**Finding the biaxial strain in the (001) plane that gives FePt (P4/mmm) its target maximum atomic spin moment**

At which biaxial strain in the (001) plane does the maximum atomic spin moment of FePt (P4/mmm) hit 2.85 μB, within 0.01 μB? We find out by running PBEsol calculations in VASP. Keep in mind that the calculations can only be done at -0.8, 0, +0.8 and +1.6 %.

The first run, at 0 %, gives 2.82 μB. Too low so far. One run is not enough to know which way to go, so a second one at −0.8 % follows, giving 2.79 μB. From the last two runs, a linear estimate lands at about +0.80 %. The closest setting we can use is +0.8 %. Result: 2.85 μB. Good enough: it is inside the tolerance band around 2.85 μB, so no further runs are needed.